Which of 14 crystals that contain hafnium has a bulk modulus of 239.5 GPa, within 8.0 GPa? The bulk modulus is calculated with SevenNet-0 in SevenNet 0.13.0, one candidate at a time. The table lists the volume per atom of each candidate from earlier calculations.

| candidate | structure | volume per atom (Å³) |
|---|---|---|
| ZrHfSnSe6 | P3m1 | 24.887 |
| Hf2GeO6 | P-3m1 | 10.409 |
| HfSiSn2O8 | Cmm2 | 11.374 |
| ZrHf2NbO8 | R3m | 10.930 |
| Ba3HfTi2O9 | P-3m1 | 13.670 |
| Hf3Nb3CrN7 | Cm | 11.158 |
| Ba2SrHf3O9 | P4/mmm | 14.618 |
| HfTiMo2N4 | Pmm2 | 10.501 |
| HfTaRu2O8 | C2/m | 11.686 |
| Hf3CoNiSi3 | Amm2 | 15.278 |
| HfWN2 | P-3m1 | 10.661 |
| Hf2Nb2SiN5 | Immm | 10.655 |
| LiHf5 | P-62m | 21.029 |
| HfSi2GeO8 | Pmmm | 9.662 |

For crystals that contain hafnium, earlier results link the volume per atom to the bulk modulus: where the volume per atom is larger, the bulk modulus is mostly lower. The choice of candidates follows this.

1. HfWN2 comes first and gives a bulk modulus of 410.6 GPa.
2. The target lies below this value, so Hf3CoNiSi3, at a larger volume per atom of 15.278 Å³, is calculated next: 170.8 GPa.
3. A linear estimate from the last two results gives a volume per atom of about 13.955 Å³. Of the remaining candidates, Ba3HfTi2O9 (13.670 Å³) is closest. It yields 160.7 GPa.
4. Against expectation, Ba3HfTi2O9 gives a value further from the target. The volume per atom is not the whole story, and further candidates follow. Since the value is below the target, ZrHf2NbO8 is chosen for its smaller volume per atom of 10.930 Å³. Its result is 235.2 GPa.

ZrHf2NbO8 yields 235.2 GPa and ends the search after four runs.